# Searching zinc-doped crystals for a given substitution energy

I wanted one of 9 zinc-doped crystals with a substitution energy of 1.001 eV, within 0.040 eV. The candidates were calculated one by one with PBEsol in VASP 6.6.1.

Earlier calculations give the following change in volume per atom for the candidates:

| candidate | crystal structure | defect | change in volume (%) |
|---|---|---|---|
| Fe9Co7 | Pm-3m | Zn-doped, cell of 32 atoms | 0.5 |
| Nb6AlGa | Pm-3 | Zn-doped, cell of 32 atoms | −0.1 |
| MgAl2 | I4_1/amd | Zn-doped, +1.5% biaxial strain in the (001) plane, cell of 24 atoms | −0.5 |
| GaInPt | half-Heusler | Zn-doped, cell of 24 atoms | −1.4 |
| InAg3 | Cmmm | Zn-doped, +0.5% biaxial strain in the (110) plane, cell of 32 atoms | −0.2 |
| AlMoSi | P3_212 | Zn-doped, cell of 27 atoms | −0.1 |
| Ti2CoAuGe2 | Pmn2_1 | Zn-doped, cell of 24 atoms | −1.1 |
| Al2CoNi3 | P4mm | Zn-doped, cell of 24 atoms | 0.3 |
| CaHgBi | half-Heusler | Zn-doped, cell of 24 atoms | −1.3 |

Among zinc-doped crystals, the earlier data show change in volume per atom and substitution energy mostly rising together: a larger change in volume per atom usually means a higher substitution energy. The choice of candidates follows that.

The first candidate is Zn-doped GaInPt, and its substitution energy comes out at 0.203 eV. The value falls short, so the search moves to a larger change in volume per atom. Zn-doped Nb6AlGa, with −0.1 %, comes out at 0.906 eV. A straight-line fit to the last two points suggests a change in volume per atom of about 0.1 %. That makes Zn-doped Al2CoNi3 (0.3 %) the best remaining pick, and it comes out at 1.037 eV. This crystal fits 1.001 eV, which means the search is over after three runs.